Band gap of Si3Ge3N8 (Pm) as a function of strain along [100] under uniaxial stress

The search determines the strain along [100] under uniaxial stress at which the band gap of Si3Ge3N8 (Pm) reaches 3.052 eV to within 0.008 eV, using PBE calculations in GPAW 26.7.0. Values exist only at -1.5, 0, +1.5 and +3 %, with no intermediate settings.

At -1.5 % the result is 3.120 eV.

A value above the target at the outermost setting leaves settings on one side only. The next, +1.5 %, yields 3.051 eV. This meets the target within the tolerance and concludes the search.